The aim is to find which of 13 crystals that contain magnesium has a minimum direct gap of 3.36 eV, within 0.20 eV. The minimum direct gap is calculated for one candidate at a time with LDA in VASP. These calculations used structures relaxed in advance with PBE.

The table below lists each candidate together with its mean atomic mass, which is already known.

```
candidate	mean atomic mass (u)
K2MgF4 (I4/mmm)	25
MgSiO3 (Pnma)	20
Mg2AsI (R3m)	63
MgHfO3 (Cmce)	50
MgCd5Te3S3 (Pm)	89
Mg2SiO4 (spinel)	20
MgZn3CdO5 (R3m)	41
MgHfAl2O6 (R32)	35
MgCdTe2 (R3m)	98
Mg2SiSnN4 (I-4)	31
MgSeO4 (Cmcm)	28
MgZn3CdSe5 (R3m)	73
MgTiO3 (I4/mcm)	24
```

The choice was guided by a trend found in earlier results for crystals that contain magnesium: where the mean atomic mass is higher, the minimum direct gap is mostly smaller.

1. The search begins with MgSiO3, which gives 5.51 eV.
2. Since the result is too high, MgHfO3 is chosen next for its higher mean atomic mass of 50 u. Its calculated value is 3.27 eV.

This crystal is therefore the one sought.